**Density of Hf3Al3C5 (P6_3/mmc) as a function of pressure**

This search determines the pressure that brings the density of Hf3Al3C5 (P6_3/mmc) to 8.554 g/cm³ (tolerance 0.020 g/cm³). Each run is a PBE calculation in VASP 6.6.1. Runs are available only at 0, 2, 4 and 6 GPa.

The search starts at 0 GPa, where the value is 8.521 g/cm³. Because pressure raises the density, a value that is too low calls for a move toward 2 GPa. That run gives 8.604 g/cm³. Neither 0 GPa nor 2 GPa gives a result within the tolerance, although the target of 8.554 g/cm³ falls between them. These are neighbouring settings, so no other choice remains. The closest result is 8.521 g/cm³, for 0 GPa, and a straight line between the two points reaches the target at about 0.8 GPa.